Using PBEsol in the unnamed plane-wave code, the electron affinity is calculated for candidates from a set of 12 films that contain mercury, one after another, until one reaches 3.888 eV within 0.040 eV.

From earlier calculations, the band gap is known for every candidate. The values are shown below.

```
candidate           crystal structure    film  band gap (eV)
Ag2HgGeSe4(100)                 I-42m  11.8 Å            0.8
Zn3Hg2Se5(100)                   Imm2   8.2 Å            1.2
Zn4HgTe2Se3(11-20)                R3m   6.2 Å            1.5
HgCdTe2(11-20)                   P3m1   6.9 Å            1.4
Zn3Hg2S5(11-20)                   R3m   7.8 Å            1.5
Mg2Zn2HgSe5(100)                I-4m2   6.2 Å            1.4
Hg2TeSe(11-20)                   P3m1   6.7 Å            1.0
Mg2Cd2HgTeSe4(100)                 C2   4.8 Å            1.3
BeCdHgSe3(11-20)                 P3m1   6.1 Å            1.5
CdHg2Se2S(100)                 Cmc2_1  12.8 Å            0.8
ZnHgTeSe(11-20)                   R3m   4.3 Å            1.6
Zn2CdHg2Te5(010)                 Imm2   4.5 Å            1.5
```

In earlier results for films that contain mercury, those with a larger band gap mostly had a smaller electron affinity. The search relies on this trend when choosing candidates.

The first calculation is made for Mg2Cd2HgTeSe4(100) and yields 4.376 eV. Because the last result is too high, the search moves to a crystal with a larger band gap, namely Zn4HgTe2Se3(11-20) (1.5 eV). The result is 3.862 eV. That result is within the tolerance, so this is the crystal that was sought.